Target: a density of 5.4 g/cm³, within 0.1 g/cm³, among 14 crystals of space group Pm. Candidates are computed in turn with Stillinger-Weber in LAMMPS 22 Jul 2025.

The table gives the known mean atomic mass for every candidate.

| candidate | mean atomic mass (u) |
|---|---|
| Cd2Hg2Te3Se | 136 |
| Zn4Te2SeS | 78 |
| Zn3Cd3Te4SeS | 96 |
| Cd3HgS4 | 83 |
| Zn6Te3Se2S | 80 |
| Zn3Cd3Te4Se2 | 100 |
| ZnCdHg2S4 | 88 |
| Zn2Cd2Se3S | 78 |
| Cd5TeSe3S | 96 |
| Zn3CdS4 | 55 |
| Cd4Te3Se | 114 |
| Cd2Hg2TeSe2S | 118 |
| Hg4Se3S | 134 |
| Zn5CdHg2Se8 | 92 |

For crystals of space group Pm, earlier results suggest that the density is mostly higher where the mean atomic mass is higher, so the choice follows the mean atomic mass.

The first candidate, Zn3CdS4, gives 4.3 g/cm³.

The result is too low. Next comes Cd3HgS4, whose mean atomic mass is higher (83 u). It gives 5.6 g/cm³.

The result is too high. Next comes Zn4Te2SeS, whose mean atomic mass is lower (78 u). It gives 5.2 g/cm³.

A straight line through the two latest results reaches the target at a mean atomic mass of about 80 u. Next is Zn6Te3Se2S, the closest left at 80 u, giving 5.3 g/cm³.

This crystal fits the target, so the search stops here.